Exercise: at which biaxial strain in the (100) plane does the in-plane stress of Si2GeO6 (C222) reach -5.082 GPa, within 0.500 GPa? We answer this with PBEsol calculations in VASP 6.6.1. Consider only -3, -1.5, +1.5 and +3 %, since runs at any other setting are not possible here.

Start with -1.5 %. The result is -2.476 GPa. With the value too high, the next setting is chosen on the side indicated by the fact that more stretching needs more tensile stress. This is -3 %, and the result is -4.895 GPa. This lies within the tolerance, and the search ends.